**Selecting from crystals of space group C222 by minimum direct gap**

The candidates are 9 crystals of space group C222. The goal is a minimum direct gap of 4.88 eV, within 0.10 eV. Each candidate is calculated separately with mBJ in VASP 6.6.1. Before these calculations, the structures had been relaxed with r2SCAN.

The mean atomic mass of every candidate is already known and is listed below.

| candidate | mean atomic mass (u) |
|---|---|
| Zr2HfSiO8 | 43.1 |
| Zr2HfSnO8 | 50.6 |
| Zr2HfGeO8 | 46.8 |
| AlGa2In3Sb6 | 103.5 |
| HfSi2O6 | 36.7 |
| GeC2O6 | 21.4 |
| Ti2GeO6 | 29.4 |
| Ge2SnO6 | 40.0 |
| Zr2HfTiO8 | 44.7 |

Earlier results cover crystals of space group C222. They show that a higher mean atomic mass mostly comes with a smaller minimum direct gap. The workflow uses this to pick candidates.

Zr2HfTiO8 is calculated first. It gives 3.95 eV.

The value is too low. HfSi2O6 is calculated next, because its mean atomic mass of 36.7 u is lower. The result is 7.92 eV.

The last two results define a straight line in mean atomic mass. This line meets the target near 42.8 u. Zr2HfSiO8 is nearest to that, at 43.1 u, and gives 4.21 eV.

A linear estimate from the last two results points to a mean atomic mass of about 41.9 u. The closest remaining candidate is Ge2SnO6, with 40.0 u. Its result is 4.90 eV.

This crystal meets the tolerance. The search among candidates is complete.